We search for the pressure that brings the mean nearest-neighbour distance of TaAgP2 (R-3m) to 2.572 Å. The tolerance is 0.002 Å. All runs use PBEsol in VASP 6.6.1. Runs are possible only at 0, 2.5, 5 and 10 GPa.

A run at 0 GPa comes first. It gives 2.585 Å.
So far the result is too high. Since pressure usually brings the atoms closer together, the next run uses 2.5 GPa. The result is 2.572 Å.
The tolerance is met, so the search ends. It took two runs in total.